It is to be found which of 14 crystals that contain silicon reaches a maximum atomic spin moment of 3.76 μB to within 0.20 μB. For this, PBE+U calculations in VASP are run on one candidate at a time.

Below, the candidates are listed together with their volume per atom, known from earlier calculations.

```
candidate    structure  volume per atom (Å³)
NaGdSi2O6          P-1                  14.9
Mn3SiO5           C2/m                  12.0
MgFeSiO4          Pnma                  11.1
MnCu2SiO4           Pc                  12.8
EuSi2B2         I4/mcm                  17.6
LiGd2SiGe2        Pnnm                  21.0
Eu4Al2Si3     P6_3/mmc                  25.6
Li5CrSi2O8          C2                  10.9
Eu2Co12Si7         P-6                  12.9
CrCu2SiO5       P4/nmm                  10.7
Mn2CdSiO5       P4/nmm                  12.5
Na3LiEu2Si8       Ima2                  23.5
GdRh3Si7          R-3c                  15.4
LiEu2Si3          C2/m                  22.6
```

Among crystals that contain silicon, a larger volume per atom has mostly been found together with a larger maximum atomic spin moment in earlier results. The choice of the next candidate is guided by this. A first calculation was made for EuSi2B2, giving 6.71 μB. That is too high, so the next candidate should have a smaller volume per atom: CrCu2SiO5, with a volume per atom of 10.7 Å³. It gives 2.90 μB. From a straight line through the last two points, the target is expected at a volume per atom of about 12.3 Å³. The run was made for Mn2CdSiO5, whose volume per atom of 12.5 Å³ is closest, giving 4.64 μB. A straight line through the last two results puts the target at a volume per atom of about 11.6 Å³. Of the remaining candidates, Mn3SiO5 comes nearest (12.0 Å³), and it gave 4.63 μB. Since the result was too high, Li5CrSi2O8 was chosen next for its smaller volume per atom of 10.9 Å³. A value of 2.91 μB was obtained. A linear estimate from the last two results places the target near a volume per atom of 11.4 Å³. The closest remaining candidate is MgFeSiO4, at 11.1 Å³, for which 3.75 μB was obtained. Since this crystal meets the target, it is taken as the result of the search, which required six runs.